# Finding the pressure at which AlBAsN (Pmm2) reaches a target lattice parameter c

The question addressed here is which pressure brings the lattice parameter c of AlBAsN (Pmm2) to 4.956 Å, to within 0.010 Å, and it is answered by a series of PBEsol calculations with VASP. Only the settings 0, 4, 8 and 12 GPa are admissible in the runs, which means that the search proceeds over these values alone.

At 0 GPa, the starting point of the search, the result is 5.029 Å.

As the current result is too high and pressure usually shortens the lattice parameters, the search continues on the side this indicates, with 4 GPa. That run gives 4.952 Å.

With this value inside the tolerance, the search is complete after two runs.